Here we ask which of 14 crystals that contain niobium comes within 0.10 g/cm³ of a density of 7.61 g/cm³. Calculations with r2SCAN in VASP are run for one candidate after another. The mean atomic mass of the candidates is already available and is listed here.

| candidate | mean atomic mass (u) |
|---|---|
| NbRhSi (half-Heusler) | 75 |
| ZrHf2NbO8 (C2/m) | 56 |
| ZrNb2N3 (I4/mmm) | 53 |
| NbMoC2 (Pmm2) | 53 |
| Ca4Nb2O9 (P-3m1) | 33 |
| Nb3VN5 (Cm) | 44 |
| BaNb2PbO6 (P4/mmm) | 63 |
| Ta4NbC5 (R-3m) | 88 |
| RbKNb2O6 (P4/mmm) | 41 |
| Nb2Mo2Si5Ge3 (Amm2) | 61 |
| Nb2VN3 (P-62m) | 46 |
| Nb2Mo2Si7Ge (P4mm) | 54 |
| NbAl6W (P4/mmm) | 55 |
| TiNbAl5Cu (P4/mmm) | 42 |

Earlier results for crystals that contain niobium show that those with a higher mean atomic mass mostly have a higher density as well. We use this to guide the choice among the candidates.

First up is Ta4NbC5. Its density is 13.03 g/cm³. The value lies above the target, so we turn to ZrNb2N3, whose mean atomic mass of 53 u is lower. It comes out at 7.84 g/cm³. We are too high, which points to a crystal with a lower mean atomic mass. With 46 u, Nb2VN3 fits, and it gives 7.58 g/cm³. This is the crystal we were looking for.